# Locating a crystal with a chosen effective hole mass among crystals of space group P-1 that contain sulfur

This protocol describes a search through 10 crystals of space group P-1 that contain sulfur for an effective hole mass of 0.8 mₑ, within 0.1 mₑ. The candidates are calculated one by one with VASP at the PBE+D3(BJ) level. For each candidate, the band gap is known from previous calculations, as listed here.

| candidate | band gap (eV) |
|---|---|
| ZrPtS4 | 0.927 |
| In2SeS | 0.711 |
| NbSeSBr2 | 1.224 |
| ZrHf2PtS8 | 0.513 |
| Hf3Se2S4 | 0.625 |
| Sn3Se4S2 | 0.565 |
| Sn3Se2S4 | 0.854 |
| As2S3 | 1.571 |
| ReSeS | 1.084 |
| As2Se3S11 | 0.815 |

For crystals of space group P-1 that contain sulfur, earlier results indicate that the effective hole mass is mostly larger when the band gap is larger. The next candidate is chosen with this in mind.

We start with In2SeS and obtain an effective hole mass of 0.3 mₑ. The result is below the target. We therefore choose a candidate with a larger band gap, namely ZrPtS4 (0.927 eV), and obtain 0.8 mₑ. The search ends with ZrPtS4, whose value of 0.8 mₑ meets the target of 0.8 mₑ, after two runs.